## Search over share of Si replaced by Sn for a chosen density of SiC (wurtzite)

For SiC (wurtzite), the share of Si replaced by Sn is varied until the density reaches 3.09 g/cm³ within 0.20 g/cm³. All runs use SevenNet-l3i5 in SevenNet. Runs are available only at the following settings: 0, 33.3, 50, 83.3 and 100 %.

A first calculation at 100 % gives 6.68 g/cm³.

With the first run at an end of the range and its value too high, only one direction is left to explore. The workflow continues with 50 %: 5.43 g/cm³.

The last step was in the right direction but short of the target. The run at 33.3 % yields 4.82 g/cm³.

Not far enough yet, so the search continues in the same direction to 0 %, which gives 3.17 g/cm³.

This is within the tolerance of the target, and the search ends after four runs.